Screening crystals of space group Imma for a given formation energy

The aim is to find which of 10 crystals of space group Imma has a formation energy of -1.27 eV/atom, within 0.07 eV/atom. The formation energy is calculated with PBE in Quantum ESPRESSO, one candidate at a time. Values of the mean nearest-neighbour distance for the candidates are known from earlier calculations and are collected below.

| candidate | mean nearest-neighbour distance (Å) |
|---|---|
| Li2PdP2O7 | 1.658 |
| AlInCdO4 | 2.025 |
| TiSnS4 | 2.481 |
| Li2NiP2O7 | 1.644 |
| TaNbAl4 | 2.709 |
| TaW | 2.771 |
| Cd2SnO4 | 2.140 |
| Li2PtP2O7 | 1.658 |
| GaInCdO4 | 2.084 |
| HfCoNi | 2.568 |

The choice is guided by earlier results for crystals of space group Imma, in which a larger mean nearest-neighbour distance was mostly accompanied by a higher formation energy.

Starting with HfCoNi, the search obtains a formation energy of -0.40 eV/atom. The result lies above the target, so the search turns to AlInCdO4, whose mean nearest-neighbour distance of 2.025 Å is smaller. Its calculated value is -1.89 eV/atom. A straight line fitted to the previous two results reaches the target at a mean nearest-neighbour distance of about 2.251 Å. Of those not yet calculated, Cd2SnO4 (2.140 Å) comes nearest and yields -1.30 eV/atom. Since this result is within the tolerance of the target value, the search among the candidates is complete.